Share of C replaced by Ge required for a given density in SiC (zinc blende)

For SiC (zinc blende), the share of C replaced by Ge is varied until the density comes to 3.2 g/cm³ within 0.1 g/cm³. Method: MACE-MPA-0, program: MACE. Calculations can be carried out at 0, 37.5, 87.5 and 100 % and at no other settings.

The search begins at 37.5 %, which gives 3.7 g/cm³.

This is too high. The direction is not known from one run, so a second run is made at 87.5 %. It gives 3.8 g/cm³.

The last step went the wrong way, so 0 %, on the other side, is tried next. It gives 3.2 g/cm³.

This is within the tolerance, and the search ends.